## Picking a candidate from crystals of space group Cmcm by minimum direct gap

Among 10 crystals of space group Cmcm, we want one whose minimum direct gap is 0.718 eV, within 0.100 eV. The minimum direct gap is calculated for each candidate in turn, with LDA in GPAW 26.7.0. All structures used here come from an earlier relaxation with r2SCAN+rVV10. For reference, the known values of mean atomic mass are:

<table>
<tr><th>candidate</th><th>mean atomic mass (u)</th></tr>
<tr><td>PbSe</td><td>143.1</td></tr>
<tr><td>TlCl</td><td>119.9</td></tr>
<tr><td>InCl</td><td>75.1</td></tr>
<tr><td>PbTe</td><td>167.4</td></tr>
<tr><td>GaIn2N3</td><td>56.9</td></tr>
<tr><td>PbS</td><td>119.6</td></tr>
<tr><td>NaCl</td><td>29.2</td></tr>
<tr><td>GaB2N3</td><td>22.2</td></tr>
<tr><td>InB2N3</td><td>29.7</td></tr>
<tr><td>AlB2N3</td><td>15.1</td></tr>
</table>

The choice is guided by earlier results for crystals of space group Cmcm, where a higher mean atomic mass usually came with a smaller minimum direct gap. First up is GaIn2N3, with a minimum direct gap of 0.177 eV. Below target, so on to InB2N3, where the mean atomic mass is lower (29.7 u). It gives 0.759 eV. Done. InB2N3 gives 0.759 eV, close enough to 0.718 eV, and it took two runs.